Task: among 11 crystals of three elements, identify one whose minimum direct gap is 0.219 eV to within 0.050 eV. The minimum direct gap is obtained with LDA calculations in SIESTA, one crystal at a time.

From earlier calculations, the formation energies of the candidates are as follows.

| candidate | structure | formation energy (eV/atom) |
|---|---|---|
| Si2Ge3Sn | I-4m2 | 0.0555 |
| InSbSe3 | R3m | -0.4242 |
| Ga4As3P | Amm2 | -0.3436 |
| MnReS4 | P-1 | -0.8200 |
| Cd4HgSe5 | Imm2 | -0.4148 |
| GeBi4Te7 | P-3m1 | -0.2060 |
| BaMg2P2 | P-3m1 | -1.0099 |
| Ca4As2O | I4/mmm | -1.9974 |
| BeCd2Se3 | P3m1 | -0.4521 |
| Cu5AgCl6 | P3m1 | -0.5258 |
| ScInO3 | I4/mcm | -2.4153 |

Earlier results suggest that, for crystals of three elements, a higher formation energy usually comes with a smaller minimum direct gap, so we choose accordingly. The first candidate is ScInO3. Its minimum direct gap comes out at 1.447 eV. Too high, so Cu5AgCl6 is tried next, with its higher formation energy of -0.5258 eV/atom. Result: 0.685 eV. Above target, so the next candidate has a higher formation energy. This is GeBi4Te7, at -0.2060 eV/atom, giving 0.345 eV. Linearly, the target corresponds to a formation energy of about -0.0875 eV/atom. Among the remaining crystals, Si2Ge3Sn, with 0.0555 eV/atom, is nearest. It gives 0.250 eV. The result agrees with the target of 0.219 eV within the tolerance, so this is the crystal sought.